Using GLLB-SC in GPAW, I calculate the band gap of 10 crystals of space group C2/c one at a time until one gives 1.198 eV within 0.200 eV. The crystal structures had been relaxed with r2SCAN before these calculations. Below, the candidates are listed with their known mean atomic mass.

| candidate | mean atomic mass (u) |
|---|---|
| CaC2 | 21.4 |
| Nb2O5 | 38.0 |
| Pb3TeSe2 | 151.2 |
| CO2 | 14.7 |
| CaZnSi2O6 | 25.8 |
| GeO2 | 34.9 |
| TiSi2O6 | 22.2 |
| V2O5 | 26.0 |
| SrTe2C2N2 | 56.4 |
| Ta2O5 | 63.1 |

Among crystals of space group C2/c, those with a higher mean atomic mass have mostly shown a smaller band gap in earlier results. I relied on this when selecting candidates.

My first calculation is for Ta2O5 and gives 5.601 eV.

That is too high, so I take a crystal with a higher mean atomic mass next: Pb3TeSe2, with 151.2 u. It gives 1.120 eV.

So this crystal is the one I was looking for, found after two runs.